Runs with MACE-MPA-0 in MACE 0.3.16 are used to find a crystal with an elastic constant C33 of 132 GPa, within 9 GPa. There are 11 crystals of space group P4/mmm to choose from, and they are calculated one at a time. Earlier calculations give the mean nearest-neighbour distance for every candidate. They are listed below.

```
candidate,mean nearest-neighbour distance (Å)
CoCu9Pt2,2.582
CdFeCo2,2.529
AlCu2Ir,2.562
CsSrI2Cl,3.302
MnCd2Cu,2.814
HfNbC2,2.282
CdCoO2,2.293
Cu6PbSb,2.751
Ti6ZnAlC2,2.238
CsGeI2Br,3.165
Co5Si3Ge2,2.397
```

Within crystals of space group P4/mmm, the elastic constant C33 is mostly lower where the mean nearest-neighbour distance is larger. This rule from earlier results directs the search.

The first candidate is Co5Si3Ge2. Its elastic constant C33 comes out as 212 GPa.

The value is above the target. The next candidate should have a larger mean nearest-neighbour distance. CoCu9Pt2 has 2.582 Å, and it gives 184 GPa.

The straight line through the last two results points to a mean nearest-neighbour distance of about 2.926 Å. The next candidate is MnCd2Cu, at 2.814 Å. Its value is 102 GPa.

A linear estimate gives about 2.729 Å for the mean nearest-neighbour distance. Among the remaining crystals, Cu6PbSb at 2.751 Å is nearest. It gives 128 GPa.

The result matches the target of 132 GPa within the tolerance. The search ends with this crystal.